Which of 14 crystals of four elements has a formation energy of -1.115 eV/atom within 0.080 eV/atom? To answer this, candidates were calculated one after another using PBEsol as implemented in VASP. The table below lists the candidates together with their mean atomic mass, which is known in advance.

<table>
<tr><th>candidate</th><th>mean atomic mass (u)</th></tr>
<tr><td>Li2Sb2Se3S (P1)</td><td>65.80</td></tr>
<tr><td>Sn6Te3SeS4 (P1)</td><td>93.02</td></tr>
<tr><td>Ca10As5Br4Cl (R-3m)</td><td>56.52</td></tr>
<tr><td>Ni3AgSn2Sb (Cm)</td><td>91.88</td></tr>
<tr><td>Sc2FeBiO6 (Cm)</td><td>45.07</td></tr>
<tr><td>AuPdSnSb (P3m1)</td><td>135.97</td></tr>
<tr><td>LaCeCu2Sn2 (P-3m1)</td><td>107.26</td></tr>
<tr><td>CaCeSbO (P4/nmm)</td><td>79.49</td></tr>
<tr><td>Ni4Pt3SiGe3 (P3m1)</td><td>96.91</td></tr>
<tr><td>Zr3Hf3AlSn (R3)</td><td>119.35</td></tr>
<tr><td>Y4MnFe3Si4 (P-4m2)</td><td>57.54</td></tr>
<tr><td>Rb4ZnHgCl8 (Pm)</td><td>63.67</td></tr>
<tr><td>Sc3GaIn4N8 (P3m1)</td><td>48.50</td></tr>
<tr><td>TiNbAlO6 (P4_2nm)</td><td>29.31</td></tr>
</table>

Earlier results for crystals of four elements show that those with a higher mean atomic mass mostly have a higher formation energy, and this trend was used to guide the choice of candidates.

The calculation for Y4MnFe3Si4, the first candidate, gives -0.683 eV/atom. The value lies above the target. The next candidate, Sc2FeBiO6, has a lower mean atomic mass of 45.07 u and yields -2.282 eV/atom. Joining the last two points by a straight line suggests a mean atomic mass of roughly 54.17 u. We therefore calculated Ca10As5Br4Cl (56.52 u), the closest of those left, obtaining -1.627 eV/atom. Although the rule guiding the search, combined with the results of three runs, indicates that the desired crystal should have a mean atomic mass of between 56.52 u and 57.54 u, none of the candidates still to be tried lies in that range, and the search therefore ends here. The value closest to the target of -1.115 eV/atom was -0.683 eV/atom, for Y4MnFe3Si4.